This brief records a search among 12 crystals of two elements for a volume per atom of 15.73 Å³ (tolerance 1.00 Å³). Each candidate is calculated in turn with the unnamed plane-wave code at the r2SCAN level.

The table below gives the known mean atomic mass for every candidate.

```
candidate    structure  mean atomic mass (u)
Si7C                Pm                 26.08
MoSi2           P6_222                 50.71
BaTe         NiAs type                132.47
FeSi             P2_13                 41.97
CsCl         CsCl type                 84.18
KF           NiAs type                 29.05
NiO2             P-3m1                 30.23
TaSb       zinc blende                151.35
VGe3             Pm-3n                 67.21
AgI        zinc blende                117.39
Ca3Ti            Pm-3n                 42.03
AlCo         rock salt                 42.96
```

The selection is guided by a trend seen in earlier results for crystals of two elements: those with a higher mean atomic mass tend to have a larger volume per atom.

The first candidate is AlCo, with a volume per atom of 13.28 Å³. Being too low, the last result points to a higher mean atomic mass. MoSi2, with 50.71 u, is calculated next and gives 13.30 Å³. Since the value falls short of the target, the next candidate has a higher mean atomic mass. This is VGe3 (67.21 u), which yields 16.31 Å³. This crystal therefore meets the requirement, and the search concludes after three runs.